### Searching crystals that contain aluminium for a target effective electron mass

Which of 15 crystals that contain aluminium has an effective electron mass of 0.207 mₑ, to within 0.020 mₑ? We calculate the effective electron mass one candidate at a time with PBE+D4 in CP2K 2026.2. Before these calculations, all structures had been relaxed with PBEsol.

From earlier calculations, the candidates have the following minimum direct gaps.

| candidate | structure | minimum direct gap (eV) |
|---|---|---|
| Mg2AlTlCl8 | Cmmm | 3.548 |
| AlAuF4 | Cmmm | 0.846 |
| Al4Ga4SbAs7 | Pm | 0.423 |
| Al2O3 | R-3c | 6.118 |
| AlGa2N3 | P6_3mc | 2.506 |
| AlIn3P4 | R3m | 1.059 |
| KAlF4 | Cmmm | 6.700 |
| AlGa4As5 | I-4 | 0.679 |
| AlGa3As3P | R3m | 0.952 |
| Al2Cu2SeS3 | C2 | 1.456 |
| MgAlGaO4 | Imma | 3.913 |
| LaLuAl2O6 | I-42m | 3.836 |
| Mg2AlTlI8 | Cmmm | 0.943 |
| AlGaIn6N8 | P3m1 | 0.388 |
| BaAlGaO3F2 | P-62c | 4.170 |

In earlier results for crystals that contain aluminium, a larger minimum direct gap usually came with a larger effective electron mass. The search makes use of this.

The search begins with AlGaIn6N8. Its calculated effective electron mass is 0.054 mₑ. Too low, so we pick a larger minimum direct gap. For Al2Cu2SeS3, with 1.456 eV, we get 0.194 mₑ. This crystal is the one we were looking for.